**Search among crystals that contain selenium for a crystal with a prescribed volume per atom**

The aim was to identify, among 13 crystals that contain selenium, a crystal whose volume per atom is 23.1 Å³ to within 0.2 Å³, with each candidate calculated in turn by PBEsol+D3 in SIESTA.

The previously known mean atomic masses of the candidates are collected in the following table.

\begin{tabular}{lrr}
\hline
candidate & structure & mean atomic mass (u) \\
\hline
Ga2SeS & R3m & 63 \\
AlAgSeS & I2\_12\_12\_1 & 61 \\
Sb4Te2Se3S & Cm & 101 \\
Al2CdSe4 & I-4 & 69 \\
CdHg2Se3 & Cm & 125 \\
Cd6SeS5 & P31m & 76 \\
Ga4Se3S & P3m1 & 68 \\
In4Se3S & P3m1 & 91 \\
Al4Se3S & P3m1 & 47 \\
HgAl2Se4 & I-4 & 81 \\
GaAg2BSe4 & I-4 & 77 \\
Al4Se3S & R3m & 47 \\
ZnBi2Se4 & R-3m & 114 \\
\hline
\end{tabular}

Among crystals that contain selenium, a higher mean atomic mass has mostly gone with a larger volume per atom in earlier results, and the choice of candidates is guided by this.

Calculated first, HgAl2Se4 has a volume per atom of 24.9 Å³.

The value lies above the target, and the next candidate, AlAgSeS, has a lower mean atomic mass of 61 u. It yields 22.0 Å³.

On a linear estimate from the two most recent results, the target corresponds to a mean atomic mass near 69 u. The closest remaining candidate is Al2CdSe4, at 69 u. Its result is 24.9 Å³.

A linear estimate from the last two results places the target near a mean atomic mass of 64 u. The closest remaining candidate is Ga2SeS, with 63 u. It gives 22.5 Å³.

On a linear estimate, the target should be met at a mean atomic mass near 64 u. Ga4Se3S, with a mean atomic mass of 68 u, is the nearest of the remaining crystals and gives 23.0 Å³.

Since this lies within the tolerance, this crystal is the one that was looked for, and five runs were needed in all.